Finding the biaxial strain in its plane at which Sb2TeSe2 (single layer) reaches a target band gap

We search for the biaxial strain in its plane at which the band gap of Sb2TeSe2 (single layer) equals 0.73 eV within 0.02 eV, using r2SCAN in VASP 6.6.1. All calculations start from structures that had been relaxed with PBEsol. Runs can only be done at 0, +0.75, +1.5 and +2.25 %. Nothing in between is available.

At +1.5 %, the first calculation yields 0.78 eV.

Too high so far, and one run alone gives no direction. At +2.25 %, the second run yields 0.70 eV. Neither +1.5 % nor +2.25 %, adjacent among the available settings, gives a result within the tolerance, although their results enclose 0.73 eV. The closer of the two is +2.25 % with 0.70 eV. A linear estimate places the crossing at about +1.97 %.